**Tuning the pressure of SiC (zinc blende) by volume per atom**

The aim was to find the volume per atom at which the pressure of SiC (zinc blende) came to −2.0 GPa, within 0.8 GPa. The runs used PBEsol+D3(BJ) in the unnamed plane-wave code. Only a fixed set of settings was available for the simulations: 9.755, 9.958, 10.161, 10.275, 10.364 and 10.567 Å³.

Starting at 10.567 Å³, the calculation returned −8.3 GPa.

With the current value too low, the search drew on a basic fact: a smaller volume means a higher pressure. Following it, the next run was made at 10.275 Å³ and gave −2.5 GPa. That settled it. The result lay within the tolerance, and two runs had been enough.